Calculations with EAM in LAMMPS are made for one candidate at a time to find which of 10 films that contain copper has a surface energy of 1.09 J/m² to within 0.02 J/m². Table of mean nearest-neighbour distances for all candidates, taken from earlier calculations:

```
candidate,crystal structure,film,mean nearest-neighbour distance (Å)
Al3Cu2(101),I4/mmm,10.9 Å,2.551
Al6Cu(100),C2/m,5.6 Å,2.609
Al4Cu(001),I4/m,7.9 Å,2.642
Cu2AgPt(110),Pmm2,6.6 Å,2.565
Cu5Au(001),P2/m,12.8 Å,2.554
Al2NiCuPt(11-20),P3m1,4.1 Å,2.544
Co2NiCu(100),I4/mmm,5.1 Å,2.488
CuAu(110),P4/mmm,8.2 Å,2.625
Zr2Cu(110),C2/m,12.0 Å,2.775
FeCu3(110),P4/mmm,7.2 Å,2.523
```

Guiding rule, from earlier results for films that contain copper: the mean nearest-neighbour distance and the surface energy mostly move in opposite directions, so a larger mean nearest-neighbour distance points to a lower surface energy. Co2NiCu(100) is calculated first and gives 1.89 J/m². The value exceeds the target. Next is Al4Cu(001), which has a larger mean nearest-neighbour distance (2.642 Å). Result: 1.08 J/m². The search ends here with this crystal. Total: two runs.